The goal is an elastic constant C12 of 156 GPa, within 3 GPa, among 12 crystals of space group P-3m1 that contain oxygen. Each candidate is calculated in turn, using MACE-MPA-0 in MACE 0.3.16.

The table below lists the formation energy for each candidate, as known from earlier calculations.

```
candidate   formation energy (eV/atom)
Lu2O3                          −3.7744
TiSiO4                         −2.9913
SnSiO4                         −2.0078
YScIn2O6                       −2.6209
Cs2SiSnO4                      −1.2366
ZrPb2O6                        −1.7262
Mg2GeO4                        −2.4295
Sr3HfTi2O9                     −3.3659
BaSr2Sn3O9                     −2.3351
LuScAl2O6                      −3.4444
SrZrAl2O6                      −3.0524
Ba2SrSn3O9                     −2.3306
```

Guiding the search is a trend seen earlier in crystals of space group P-3m1 that contain oxygen, whose members with a higher formation energy mostly show a lower elastic constant C12.

1. A first run on YScIn2O6 yields 140 GPa.
2. Too low. Moving to a lower formation energy, we try TiSiO4 (−2.9913 eV/atom) and get 83 GPa.
3. Against expectation, TiSiO4 took the value away from the target. Clearly more than formation energy matters here, and the search goes on. With the result too low, we turn to Lu2O3, which has a lower formation energy (−3.7744 eV/atom). Result: 157 GPa.

Here the search ends, since this is the crystal that was looked for.